Which of 15 crystals that contain tellurium had a density of 5.075 g/cm³, within 0.200 g/cm³? We calculated one candidate after another with rev-vdW-DF2 in VASP. The table gives the mean atomic mass of each candidate, known in advance.

| candidate | structure | mean atomic mass (u) |
|---|---|---|
| CdBi2Sb2Te7 | P3m1 | 138.92 |
| Sb4TeSe5 | Cm | 100.95 |
| HgSnTeSe | Pmn2_1 | 131.47 |
| TeI4 | I4_1/amd | 127.04 |
| PtTe | R-3m | 161.34 |
| TiTaTe3Se | P3m1 | 115.10 |
| GeTe | R3m | 100.11 |
| GaIn3Te2S2 | P3m1 | 91.69 |
| Pt4Te6SeS | Pm | 138.08 |
| TiMoTe3S | P3m1 | 93.11 |
| V2Te3Se | P3m1 | 93.94 |
| Mo4Te7S | P3m1 | 109.09 |
| Bi2Sb2Te5S | Cm | 133.15 |
| Ga6Te7Se2 | C2/m | 97.97 |
| W3MoTe8 | Imm2 | 139.02 |

For crystals that contain tellurium, a higher mean atomic mass had mostly come with a higher density in earlier results, so the search followed that trend. The density of CdBi2Sb2Te7, the first candidate, was 7.051 g/cm³. Too high: the next choice was TiTaTe3Se, whose mean atomic mass was lower at 115.10 u. The result was 7.373 g/cm³. TiTaTe3Se did not follow the rule of thumb, and its result moved away from the target. The mean atomic mass was clearly not all that mattered, and we kept going. To bring the value down, we picked GaIn3Te2S2, with a lower mean atomic mass of 91.69 u, and obtained 5.064 g/cm³. This was the crystal being looked for, and the search ended there.